Among 15 crystals that contain niobium, the one with a density of states near the Fermi level of 0.396 states/eV per atom, within 0.020 states/eV per atom, was sought. The density of states near the Fermi level was calculated for one candidate at a time at the BLYP level with SIESTA. The following table gives the known mean atomic mass for each candidate.

```
candidate           mean atomic mass (u)
Sr2TiNbO6 (P4/mmm)                 41.20
Ca2LaNbO6 (P4/mmm)                 40.80
Nb3Ga (Pm-3n)                      87.11
SrNb2C2 (P2/m)                     59.49
Nb6CN2 (P-31m)                     66.38
NbRe (Cmmm)                       139.56
NbMo (Cmmm)                        94.43
ZrNb2N3 (Immm)                     53.18
ZrNbW2C4 (C2/m)                    74.98
NbN (rock salt)                    53.46
Sr2NbSnO6 (P4/mmm)                 48.29
Nb4AsP3 (C2)                       67.43
Ca2NbSbO6 (P4/mmm)                 39.08
NbMo3C2N2 (Pm)                     54.10
NbVO4 (Cmmm)                       34.64
```

Candidates were selected with the help of earlier results for crystals that contain niobium, which show that a higher mean atomic mass mostly coincides with a higher density of states near the Fermi level.

The calculation for Sr2TiNbO6, chosen as the first candidate, yielded 0.236 states/eV per atom. The value being below the target, the next candidate was ZrNb2N3, which has a higher mean atomic mass (53.18 u). It gave 0.400 states/eV per atom. Since this result lies within the tolerance, the search was concluded with this crystal.